Which of 12 crystals that contain silver has a formation energy of −1.924 eV/atom, within 0.030 eV/atom? We calculate the formation energy with PBEsol in GPAW 26.7.0, one candidate at a time.

Below we list the mean atomic mass of the candidates, known beforehand.

```
candidate       structure  mean atomic mass (u)
Nb4ZnAl6Ag2Si3       Pmm2                 56.18
Co2AgPd2Si5          P4mm                 57.90
GaAgTe2            I4/mcm                108.20
CdAg2SiSe4           Ama2                 84.01
TaAgW3                 Cm                168.07
AgInTe2             I-42d                119.47
RbAgO              P4/nmm                 69.78
In6CuAg              C2/m                107.54
ZrAg5               F-43m                105.10
K2AgWF6             Fm-3m                 48.39
MgAg2                Immm                 80.02
ScInAg2S4          P222_1                 62.97
```

Among crystals that contain silver, a higher mean atomic mass mostly goes with a higher formation energy, according to earlier results. This guides our next pick.

We start with Nb4ZnAl6Ag2Si3, whose formation energy comes out at −0.322 eV/atom. Since the value lies above the target, we move to a lower mean atomic mass and take K2AgWF6, at 48.39 u. It yields −1.911 eV/atom. That value matches the target, −1.924 eV/atom, and the search ends after two runs.